Aim: find among 13 crystals that contain hafnium one whose formation energy is -2.36 eV/atom, within 0.10 eV/atom. Candidates are run one by one with PBEsol in GPAW.

For each candidate, the volume per atom from previous calculations is listed below.

```
candidate   structure  volume per atom (Å³)
Hf2GeO6          C222                22.108
HfTiPb2O6      P4/mmm                13.045
Zr2HfTiS8       P-42m                19.432
HfCrMo2          P2/m                15.470
Mg2HfSnO6          R3                11.408
ZrHfTi2Ge4       Pmm2                17.046
HfVO4           I-4m2                12.380
Hf3WO8          P-4m2                10.551
Hf3TeSe4S          Cm                25.289
ZrHfSi2O8        P422                 9.642
ScHf3N4         Pm-3m                11.330
HfCo6SiGe5       P6mm                12.610
Hf2InN3          Immm                11.924
```

For crystals that contain hafnium, earlier data show a higher formation energy mostly accompanying a larger volume per atom. That trend informs which candidate comes next.

The first candidate is HfVO4, and its formation energy comes out as -2.85 eV/atom. The value falls short, so we pick HfCrMo2, with a larger volume per atom of 15.470 Å³. Result: 0.13 eV/atom. A straight line through the last two results puts the target at a volume per atom of about 12.888 Å³. Of those left, HfTiPb2O6 (13.045 Å³) is nearest, and it gives -2.42 eV/atom. This crystal is the one sought, and the search ends.